Identifying, among crystals of space group Cc, a crystal with a given refractive index

To find which of 11 crystals of space group Cc reaches a refractive index of 2.208 to within 0.050, candidates were calculated in turn using PBEsol as implemented in VASP 6.6.1.

Values of the band gap from earlier calculations are available for all candidates and are given in the table.

| candidate | band gap (eV) |
|---|---|
| MgZnSeS | 2.2 |
| TiSiN2O | 2.5 |
| SiGeSnN4 | 1.6 |
| ZnBeCdTe3 | 1.5 |
| TiSiO4 | 4.1 |
| Be3Te2S | 1.8 |
| In2S3 | 1.6 |
| AlGaSe3 | 1.5 |
| TiGeN2O | 2.6 |
| SiO2 | 5.6 |
| Al3AsP2 | 1.4 |

Earlier results for crystals of space group Cc show that those with a larger band gap mostly have a lower refractive index, and this trend guided the choice.

Starting with TiSiO4, the calculation gives a refractive index of 1.612.

Too low a value calls for a smaller band gap, so TiSiN2O, with 2.5 eV, follows and gives 2.197.

After two runs, TiSiN2O gives 2.197, which satisfies the target.